## Finding the share of Te replaced by Se that gives BeCu2GeTe4 (I-4) a target Debye temperature

We look for the share of Te replaced by Se at which BeCu2GeTe4 (I-4) has a Debye temperature of 290.05 K, within 2.00 K, using PBEsol calculations in the unnamed code. Calculations are available only at the following settings: 0, 25, 50 and 75 %.

At 50 %, the result is 272.95 K. The value is below the target, but the direction is not yet known, so we try 25 %. This gives 261.38 K.

Drawing a straight line through the last two results puts the target near 87 %. At the nearest setting, 75 %, the result is 290.64 K. This lies within the tolerance of the target, so the search ends after three runs.